This search looks for the pressure that brings the volume per atom of GaNi2Ru (Heusler) to 12.314 Å³ within 0.030 Å³, using Quantum ESPRESSO with PBE. Only the following settings are available for runs: 0, 4, 8 and 12 GPa.

To begin, we calculate at 0 GPa. The result is 12.568 Å³.

Running 8 GPa next gives 12.089 Å³. This setting was chosen because the value was too high and pressure lowers the volume per atom.

A straight line through the last two runs reaches the target at about 4.2 GPa. The nearest available setting is 4 GPa, which gives 12.304 Å³.

Since the value is within the tolerance, the workflow stops at this point.

For reference, here are all of the runs from this section in the order they were made.

| pressure (GPa) | volume per atom (Å³) |
|---|---|
| 0 | 12.568 |
| 8 | 12.089 |
| 4 | 12.304 |